WGe2 (I4/mmm): mean nearest-neighbour distance as controlled by shear strain between [100] and [001]

Target: a mean nearest-neighbour distance of 2.7017 Å ± 0.0010 Å for WGe2 (I4/mmm). The setting varied is shear strain between [100] and [001], and each run is a PBE calculation in CP2K 2026.2. The available settings are limited to 0, +1.5, +3 and +4.5 %.

At +3 %, the starting point, the result is 2.6985 Å. The result is under the target, but one run alone gives no direction. At +4.5 %, the value is 2.6870 Å. As the step went in the wrong direction, +1.5 % is tried instead, with a result of 2.7020 Å. This is within the tolerance of the target, so the search ends here. Between the runs, an interpolated estimate for exactly 2.7017 Å is +1.63 %.